# Finding the share of Hf replaced by Zr that gives HfNiSn (half-Heusler) a desired Debye temperature

Here the question is at which share of Hf replaced by Zr the Debye temperature of HfNiSn (half-Heusler) comes to 343.18 K (within 2.00 K). Calculations with PET-OMAD-S in UPET provide the answer. Runs are available at 0, 25, 50, 75 and 100 % and at no other settings.

Our first calculation was done at 25 %. It yields 331.83 K. That falls short of the target. To find out which way the setting should move, we ran a second calculation at 50 %, which gives 343.41 K. This meets the target of 343.18 K within the tolerance, which concludes the search. By interpolation between the runs, the setting for exactly 343.18 K is about 49.5 %.